**Finding the strain along [1-100] under uniaxial stress that gives WMoN2 (P-3m1) a target density**

For WMoN2 (P-3m1), we seek the strain along [1-100] under uniaxial stress at which the density equals 12.81 g/cm³ within 0.01 g/cm³, using PET-OMat-S calculations in UPET. For reference, the available settings are -4.5, -3, -1.5 and 0 %, and no others.

We begin at 0 %, which gives 12.62 g/cm³.

The value so far is too low. Since stretching a crystal usually lowers its density, the next run moves to −1.5 %, which gives 12.71 g/cm³.

A linear estimate based on the two most recent runs points to about −3.2 %. Running at the nearest setting, −3 %, gives 12.80 g/cm³.

The result meets the target within the tolerance, which ends the search after three runs.